# Screening of crystals that contain magnesium for a given bulk modulus

Calculations with SevenNet-0 in SevenNet 0.13.0 were used to find which of 11 crystals that contain magnesium has a bulk modulus of 130 GPa, within 5 GPa. We calculated one candidate at a time.

Previous calculations give the formation energy of all candidates. They are summarised in the table that follows.

| candidate | structure | formation energy (eV/atom) |
|---|---|---|
| MgPdO2 | Pmna | −1.4941 |
| MgZnIn4S8 | F-43m | −0.6995 |
| CaYbMg4Bi4 | C2/m | −0.5311 |
| MgCdNF | P3m1 | −0.9598 |
| Mg2Pb | antifluorite | −0.0510 |
| Mg2HfSnO6 | R3 | −2.6635 |
| Mg2Al3InO8 | Cm | −2.6403 |
| Mg2SiSnN4 | P2_1 | −0.7750 |
| Li4MgZnSiGeO8 | Pm | −2.2673 |
| MgZnO2 | R-3m | −2.0365 |
| MgIn2O4 | spinel | −1.9066 |

Among crystals that contain magnesium, a higher formation energy mostly goes with a lower bulk modulus, according to earlier results. We use this to guide the search. The first candidate was MgZnO2, with a bulk modulus of 158 GPa. Since the value was above the target, we chose a crystal with a higher formation energy. The choice was MgPdO2, at −1.4941 eV/atom, which gave 120 GPa. A linear estimate based on the last two results points to a formation energy of about −1.6368 eV/atom. The next candidate was therefore MgIn2O4, at −1.9066 eV/atom, which gave 127 GPa. It is therefore the crystal that was looked for. The search required three runs.